**Which of the crystals that contain niobium has the wanted Debye temperature**

The question: which of 14 crystals that contain niobium has a Debye temperature of 506.5 K, within 20.0 K? The Debye temperature is calculated with PET-OMAD-S in UPET 0.3.1, for one candidate at a time. For each candidate we already have the mean atomic mass:

```
candidate  structure  mean atomic mass (u)
TaNb2VC4       I-4m2                 58.22
NbVN2          P-6m2                 42.97
Zr2TaNbN4     P2_1/m                 64.04
NbMo3           P2/m                 95.19
Nb3Al5          Pmmm                 51.70
TiNbSiC          R3m                 45.22
Zr2NbCN2        I4mm                 52.56
TaNb3N4         Pmm2                 64.46
Hf5Nb2N7        C2/m                 84.02
Ti2NbN2          R3m                 43.33
Nb8C3N3         C222                 58.66
Ti2NbCN2        I4mm                 38.11
NbIr          P4/mmm                142.56
Ba2NbAlO6      Fm-3m                 49.05
```

For crystals that contain niobium, earlier results link mean atomic mass and Debye temperature. Where the mean atomic mass is higher, the Debye temperature is mostly lower. That steers the search.

First up is Ti2NbCN2, with a result of 781.2 K.

A higher mean atomic mass should bring the value down. So we try NbMo3, at 95.19 u. The result is 377.8 K.

Drawing a straight line through the last two results suggests a mean atomic mass of about 76.98 u. Next is Hf5Nb2N7, which comes nearest with 84.02 u. It returns 504.4 K.

So this crystal is the one sought. We stop here.